Runs with MACE-MPA-0 in MACE are made on 8 crystals that contain oxygen, one candidate at a time, to find one with a bulk modulus of 164 GPa to within 4 GPa.

For each candidate, the formation energy from previous calculations is listed below.

<table>
<tr><th>candidate</th><th>structure</th><th>formation energy (eV/atom)</th></tr>
<tr><td>LiCuO2</td><td>R-3m</td><td>-1.147</td></tr>
<tr><td>ScGa3O6</td><td>P-3m1</td><td>-2.375</td></tr>
<tr><td>ScAlBi2O6</td><td>P4/mmm</td><td>-2.161</td></tr>
<tr><td>MgZn2CdO4</td><td>P1</td><td>-1.723</td></tr>
<tr><td>MgZnCu2O4</td><td>Pm</td><td>-1.332</td></tr>
<tr><td>Hf4SnO10</td><td>C2/m</td><td>-3.239</td></tr>
<tr><td>SrPbO2</td><td>P4/mmm</td><td>-1.988</td></tr>
<tr><td>ScAgSO</td><td>P3m1</td><td>-1.520</td></tr>
</table>

For crystals that contain oxygen, earlier data show a lower bulk modulus mostly accompanying a higher formation energy. That trend informs which candidate comes next.

The calculation for LiCuO2, the first candidate, gives 117 GPa. Below target, hence a candidate with a lower formation energy: MgZn2CdO4, with -1.723 eV/atom, giving 96 GPa. The result for MgZn2CdO4 moved away from the target, against the rule of thumb, so formation energy is not all that counts. The search goes on. Since that is too low, ScGa3O6 is run next for its lower formation energy (-2.375 eV/atom). It gives 174 GPa. The last two results, joined by a straight line, point to a formation energy of about -2.291 eV/atom. Running ScAlBi2O6 (-2.161 eV/atom), the nearest remaining, gives 161 GPa. That matches the target of 164 GPa. Search closed after four runs.